Finding the pressure that gives ZrHfSi2O8 (Amm2) a target band gap

Calculations with HSE06@PBE in GPAW 26.7.0 are used to find the pressure at which ZrHfSi2O8 (Amm2) has a band gap of 4.487 eV, within 0.020 eV. A prior relaxation with PBE+D3(BJ) provided the crystal structures for these calculations. Only the settings 0, 1.5, 3 and 6 GPa are supported for runs.

The initial run is made at 0 GPa and gives 4.575 eV. With the first run at an end of the range and its value too high, only one direction is left to explore. The workflow continues with 3 GPa: 4.392 eV.

A straight line through the last two runs reaches the target at about 1.4 GPa. The nearest available setting is 1.5 GPa, which gives 4.475 eV. This value is close enough to the target, and the search stops here.